At which strain along [001] under uniaxial stress does the uniaxial stress of MnFe2Ni6Pd3 (Pm) come to -2.78 GPa, within 0.30 GPa? The question is addressed by calculations with MACE-MPA-0, carried out in MACE. Because the runs were restricted to -1.5, -0.75, +0.75 and +1.5 %, intermediate settings are not considered here.

Starting at -0.75 %, the calculation returns -1.43 GPa. Given that more stretching needs more tensile stress, and that the present value is too high, the setting -1.5 % follows. Its result is -2.88 GPa. With this value inside the tolerance, no further runs are needed.